This report tracks a search: we vary the biaxial strain in the (0001) plane for Al2CS (R3m) until its minimum direct gap reaches 2.67 eV within 0.01 eV, calculating with HSE06@PBE in GPAW. We relax the crystal structures with PBE before these calculations. At present the workflow accepts just the settings -3.6, -2.4, -1.2 and 0 %.

Our first run uses 0 % and returns 2.77 eV.

At the outermost setting the first run gives a value that is too high. The remaining candidates all lie on one side, and the next run, with −2.4 %, gives 2.68 eV.

The value is close enough to 2.67 eV, so no further runs follow.